Which of 16 films with (11-20) faces has an ionisation energy of 5.9 eV, within 0.1 eV? Ionisation energy is calculated for one candidate at a time with PBE0@PBE in GPAW 26.7.0. Crystal structures were relaxed with PBE before these calculations. For each candidate, the band gap from earlier calculations is listed below.

```
candidate	crystal structure	film	band gap (eV)
GaAlP2(11-20)	P3m1	5.8 Å	2.531
AlInAs2(11-20)	R3m	8.4 Å	2.461
SiSnC2(11-20)	P6_3mc	8.4 Å	1.367
GeTe(11-20)	R3m	6.3 Å	1.674
SiC(11-20)	wurtzite	6.2 Å, H-capped	5.107
CsLaNF(11-20)	R3m	3.9 Å	2.502
CaCd2As2(11-20)	P-3m1	8.9 Å	1.513
Li2ZnCdP2(11-20)	R3m	4.2 Å	2.814
CsMgICl2(11-20)	–	7 Å, I at the surface	5.150
CdS(11-20)	wurtzite	6.3 Å	3.598
YAlO3(11-20)	R-3c	10.6 Å	6.381
AlAs(11-20)	wurtzite	12.1 Å	2.885
Ga2AsP(11-20)	R3m	6.0 Å	1.667
NaYS2(11-20)	R-3m	8.0 Å	4.345
BaHgO2(11-20)	R-3m	4.2 Å	4.876
CsGeBr3(11-20)	R3m	12.0 Å	3.711
```

In earlier results for films with (11-20) faces, band gap and ionisation energy mostly rise together: a larger band gap means a higher ionisation energy. This informs which candidate is tried. GaAlP2(11-20) is calculated first. Result: 6.5 eV. The result exceeds the target. The next choice, GeTe(11-20), has a smaller band gap of 1.674 eV and gives 5.6 eV. This is too low, so a crystal with a larger band gap is next: AlInAs2(11-20), with 2.461 eV. It gives 5.9 eV. The result matches 5.9 eV, so this crystal is the one sought. The search ends after three runs.